For PtS2 (CdI2 type), what biaxial strain in the (10-10) plane gives a minimum optical phonon frequency of 322.1 cm⁻¹ within 0.7 cm⁻¹? Calculations with HSE06+D3, done in VASP 6.6.1, will tell us. Runs were not possible at arbitrary settings. We could use -3, -1.5, 0, +1.5 and +3 % and no others.

We begin at 0 % and obtain 327.9 cm⁻¹.
The result lies above the target, but from a single run the right direction is unknown. A run at -1.5 % gives 328.3 cm⁻¹.
The last step went the wrong way, so we try +1.5 %, on the other side. It gives 322.4 cm⁻¹.
The value is within the tolerance, which completes the search after three runs.

The next table gathers the runs from this section in the sequence in which they were done.

| strain (%) | min. optical phonon at Γ (cm⁻¹) |
|---|---|
| 0 | 327.9 |
| -1.5 | 328.3 |
| 1.5 | 322.4 |